Locating a required density among crystals of three elements

Find, among 12 crystals of three elements, one with a density of 7.5 g/cm³ within 0.2 g/cm³. Each candidate is calculated in turn with r2SCAN in VASP 6.6.1.

Each candidate's mean atomic mass is available from the start:

| candidate | structure | mean atomic mass (u) |
|---|---|---|
| BaTiS3 | P3m1 | 56.28 |
| HfGe3O8 | P2/m | 43.70 |
| Pb2SeS | R-3m | 131.36 |
| Si5Ge5Pb2 | P3m1 | 76.50 |
| Zn6Sb3As | R-3m | 83.25 |
| Sc2TlP3 | P-6m2 | 64.54 |
| Ag3AsS4 | I-42m | 65.85 |
| AlGa5As6 | P3m1 | 68.76 |
| Hf3Nb2Se10 | I4/mmm | 100.73 |
| NaAlO2 | Fd-3m | 20.49 |
| BaNa6As | R-3m | 43.77 |
| CsMgCl3 | R-3m | 52.71 |

Earlier results for crystals of three elements show mean atomic mass and density mostly rising together: a higher mean atomic mass, a higher density. The next candidate is chosen accordingly. The first candidate is BaNa6As, with a density of 2.1 g/cm³. This is too low, so a crystal with a higher mean atomic mass comes next: Pb2SeS, with a mean atomic mass of 131.36 u. It gives 7.8 g/cm³. The result is above the target, so we move to a lower mean atomic mass and take Hf3Nb2Se10, at 100.73 u. Result: 7.4 g/cm³. Its value matches 7.5 g/cm³ within the tolerance, so this is the crystal looked for.